**Screening crystals of space group Amm2 for net spin moment per atom**

Among 13 crystals of space group Amm2, the one sought has a net spin moment per atom of 1.69 μB, allowing 0.07 μB. Its net spin moment per atom is obtained candidate by candidate with PBEsol in VASP.

From earlier calculations, the density of states near the Fermi level of every candidate is already known:

```json
[
  {"candidate": "TiNbAl3Co", "DOS within 0.2 eV of the Fermi level (states/eV per atom)": 0.76},
  {"candidate": "FeCoNi", "DOS within 0.2 eV of the Fermi level (states/eV per atom)": 0.93},
  {"candidate": "Nb2CrWN4", "DOS within 0.2 eV of the Fermi level (states/eV per atom)": 0.38},
  {"candidate": "Fe5Co2NiPd2", "DOS within 0.2 eV of the Fermi level (states/eV per atom)": 0.84},
  {"candidate": "Cr3Ga2Fe3", "DOS within 0.2 eV of the Fermi level (states/eV per atom)": 0.93},
  {"candidate": "Co3NiSi2", "DOS within 0.2 eV of the Fermi level (states/eV per atom)": 0.87},
  {"candidate": "Fe3Pd2Re3", "DOS within 0.2 eV of the Fermi level (states/eV per atom)": 0.85},
  {"candidate": "MoPbSeO3", "DOS within 0.2 eV of the Fermi level (states/eV per atom)": 0.22},
  {"candidate": "Fe4CoNi2Pd", "DOS within 0.2 eV of the Fermi level (states/eV per atom)": 0.97},
  {"candidate": "FePtB2", "DOS within 0.2 eV of the Fermi level (states/eV per atom)": 0.45},
  {"candidate": "Co3Cu3Bi2", "DOS within 0.2 eV of the Fermi level (states/eV per atom)": 1.09},
  {"candidate": "Fe3Co5", "DOS within 0.2 eV of the Fermi level (states/eV per atom)": 1.16},
  {"candidate": "Fe6CoPt", "DOS within 0.2 eV of the Fermi level (states/eV per atom)": 0.64}
]
```

In earlier results for crystals of space group Amm2, crystals whose density of states near the Fermi level is higher mostly had a larger net spin moment per atom. The search follows this rule within the family.

The search opens with FeCoNi, whose net spin moment per atom comes out as 1.56 μB.

The value is below the target. A candidate with a higher density of states near the Fermi level, Fe4CoNi2Pd at 0.97 states/eV per atom, gives 1.70 μB.

This crystal matches the target of 1.69 μB and is the one that was looked for. The search ends after two runs.